Here's a search through 15 crystals of space group P3m1 that contain germanium for a minimum direct gap of 0.9 eV (tolerance 0.2 eV). Each minimum direct gap is a PBEsol calculation in VASP 6.6.1, done one candidate at a time. Earlier calculations give the following mean nearest-neighbour distance for the candidates:

| candidate | mean nearest-neighbour distance (Å) |
|---|---|
| MgGePN | 2.017 |
| WSi2GeO8 | 1.695 |
| HfSiGe2O8 | 1.696 |
| Si3GeO8 | 1.617 |
| GePb2Te3 | 3.071 |
| ZrSiGe2O8 | 1.698 |
| Sr3GeTe | 3.233 |
| GeSn2Te2S | 2.893 |
| Sr3GeSe | 3.101 |
| Si5GeC6 | 1.893 |
| SiGe2C3 | 1.810 |
| Ge2SnS3 | 2.644 |
| Si11Ge | 2.355 |
| TiSi2GeO8 | 1.666 |
| SiGe2PbO8 | 1.700 |

The earlier results for crystals of space group P3m1 that contain germanium point to a trend: a larger mean nearest-neighbour distance mostly goes along with a smaller minimum direct gap. That's what guides the choice here. The first calculation is for Sr3GeSe. It gives 0.5 eV. That's too low, so next is a crystal with a smaller mean nearest-neighbour distance: GeSn2Te2S, at 2.893 Å. It gives 0.2 eV. GeSn2Te2S went in the opposite direction to what the mean nearest-neighbour distance suggested, so the mean nearest-neighbour distance is only a rough guide. Since the result is below the target, I picked a crystal with a smaller mean nearest-neighbour distance, Ge2SnS3 with 2.644 Å, and got 0.2 eV. The value falls short, so the search moves to a smaller mean nearest-neighbour distance. Si11Ge, with 2.355 Å, comes out at 0.8 eV. This crystal fits 0.9 eV, which means the search is over after four runs.